Goal: find one of 9 crystals that contain molybdenum with a minimum direct gap of 1.69 eV, within 0.02 eV. Candidates are calculated one by one with LDA (VWN) in FLEUR MaX-R8.1. The crystal structures were relaxed with PBE+D3(BJ) before these calculations. For all candidates, the mean atomic mass is known in advance:

| candidate | structure | mean atomic mass (u) |
|---|---|---|
| Mo2TeS3 | P2_1/m | 69.3 |
| Mo2SeS3 | C2/m | 61.2 |
| WMoTe2Se2 | P3m1 | 115.5 |
| MoS2 | P6_3/mmc | 53.4 |
| MoSeS | P6_3mc | 69.0 |
| MoSeS | P-3m1 | 69.0 |
| Mo2Se3S | P-6m2 | 76.8 |
| MoTeS | R3m | 85.2 |
| W3MoS8 | R3m | 75.3 |

In earlier results for crystals that contain molybdenum, the mean atomic mass and the minimum direct gap mostly move in opposite directions. A higher mean atomic mass points to a smaller minimum direct gap. This guides the search.

First candidate: Mo2TeS3. Result: 1.14 eV. The result is below the target. Next is MoS2, whose mean atomic mass is lower, at 53.4 u. It gives 1.70 eV. The search is complete. This is the crystal it was looking for.